At which biaxial strain in the (100) plane does the band gap of W2SeS3 (Cm) reach 0.786 eV, within 0.009 eV? This is answered with LDA calculations in SIESTA 5.4.2. The calculations use structures relaxed earlier with PBE+D3(BJ). Runs are available only at -2, -1, 0, +1 and +2 %.

The first run, at 0 %, gives 0.818 eV. The result exceeds the target, but one point does not fix the direction. Second run at -2 %: 0.879 eV.

By a linear estimate the target lies at about +1.0 %. The next run is at the nearest available setting, +1 %: 0.790 eV. The target was 0.786 eV. This result is within tolerance, and the search stops here.